## Minimum direct gap across crystals that contain phosphorus: a screening study

Using G0W0@HSE06 in VASP, candidates from 12 crystals that contain phosphorus are calculated one after another to find a minimum direct gap of 1.95 eV, within 0.10 eV. The crystal structures had been relaxed with r2SCAN before these calculations.

The table below lists the mean atomic mass, already known, for each candidate.

| candidate | mean atomic mass (u) |
|---|---|
| Zn2Sn2As3P (C2) | 78 |
| Zn2Si2As3P (C2) | 55 |
| AlInAsP (P3m1) | 62 |
| BP (zinc blende) | 21 |
| ZnSnP2 (P-4m2) | 62 |
| BP (wurtzite) | 21 |
| Ga3SbAsP (Cm) | 73 |
| B3SbAsP (Cm) | 43 |
| AlGa3As3P (Pmm2) | 61 |
| AlGa2As2P (Imm2) | 58 |
| Ga3InP4 (P-43m) | 56 |
| Al3SbAsP (Cm) | 51 |

For crystals that contain phosphorus, earlier results point to a link: a higher mean atomic mass usually comes with a smaller minimum direct gap. The search uses this as a guide.

A first calculation, for AlGa2As2P, yields a minimum direct gap of 2.52 eV. The value lies above the target, so the search turns to a higher mean atomic mass and takes Ga3SbAsP, at 73 u. This gives 1.53 eV. Too low. Next comes AlInAsP, whose mean atomic mass is lower, at 62 u, and its result is 1.87 eV. Here the search stops, since this crystal meets the target within the tolerance.